Runs with r2SCAN in GPAW are used to find the biaxial strain in the (001) plane at which K3Sb (Fm-3m) reaches a mean nearest-neighbour distance of 3.6565 Å. A deviation of up to 0.0020 Å is accepted. Runs are possible only at 0, +1.2, +2.4 and +3.6 %.

First run: at 0 %, the value is 3.6506 Å.

The value so far is too low. We know that stretching a crystal usually moves its atoms apart. This points to +1.2 % as the next setting. It gives 3.6606 Å. The search ends without a match. Settings 0 % and +1.2 % are neighbours, and 3.6565 Å falls between their results. Neither lies within the tolerance. Closest is +1.2 %, which gives 3.6606 Å. Interpolating between the two results gives about +0.7 %.